This section shows how to search a set of 10 films that contain sulfur for an ionisation energy of 6.349 eV, within 0.070 eV. The ionisation energy of each candidate is calculated in turn with HSE06@PBE in GPAW. Before these calculations were made, the structures were relaxed with PBE.

Before we begin, it is helpful to see the band gap of each candidate. The values in the table come from earlier calculations.

| candidate | crystal structure | film | band gap (eV) |
|---|---|---|---|
| Sr3Cd3Ge3Te8S4(100) | – | 13 Å, S at the surface | 1.3 |
| CdS(110) | zinc blende | 10.5 Å | 2.4 |
| BiSI(010) | Pnma | 6.2 Å | 2.4 |
| Ge4Se5S3(100) | C2 | 15.3 Å | 2.3 |
| Pb2TeS(11-20) | R-3m | 8.9 Å | 1.8 |
| Ge2TeS(010) | Cm | 6.0 Å | 1.2 |
| PbS(001) | rock salt | 9.0 Å | 1.5 |
| Ba3ZnP2S(110) | P4/mmm | 9.9 Å | 1.2 |
| AlGaS3(001) | C2/m | 20.6 Å | 2.3 |
| Cd7Te2S5(110) | – | 15 Å, Te at the surface | 1.3 |

Among films that contain sulfur, a larger band gap has mostly gone together with a higher ionisation energy in earlier results. This helps us decide which candidate to try next.

The first candidate is Ge2TeS(010), with a calculated ionisation energy of 5.290 eV.

Since the value is too low, the next candidate should have a larger band gap. We take Pb2TeS(11-20) (1.8 eV) and find 5.145 eV.

The result for Pb2TeS(11-20) has moved away from the target, contrary to the rule of thumb. This shows that the band gap is not the only factor that matters. We are below the target, so we look for a larger band gap. The choice falls on CdS(110), with 2.4 eV, which gives 6.637 eV.

This is too high, so we next choose a crystal with a smaller band gap: Ge4Se5S3(100), whose band gap is 2.3 eV. It gives 6.359 eV.

With this result we have found the crystal we were looking for, and no further candidates need to be examined.